My goal was to find, among 8 crystals of space group R-3m, one whose minimum direct gap comes to 1.2 eV within 0.2 eV. I ran revPBE calculations in SIESTA for one candidate at a time. I should mention that the geometries were relaxed beforehand with PBEsol.

Here are the candidates with their mean atomic mass, which I had beforehand:

| candidate | mean atomic mass (u) |
|---|---|
| Si3Ge3N8 | 30 |
| Ge3Sn3N8 | 49 |
| AlCuO2 | 31 |
| YScAl2N4 | 30 |
| InCuO2 | 53 |
| Sc3GaN4 | 33 |
| NaAlO2 | 20 |
| LiAlO2 | 16 |

Earlier results for crystals of space group R-3m show that those with a higher mean atomic mass mostly have a smaller minimum direct gap, so I used that to guide my choice. The first candidate was Si3Ge3N8. Its minimum direct gap is 2.9 eV. The result exceeded the target, and a candidate with a higher mean atomic mass was chosen, Sc3GaN4 at 33 u. This gave 1.1 eV. That makes this the crystal I was after, matching 1.2 eV closely enough.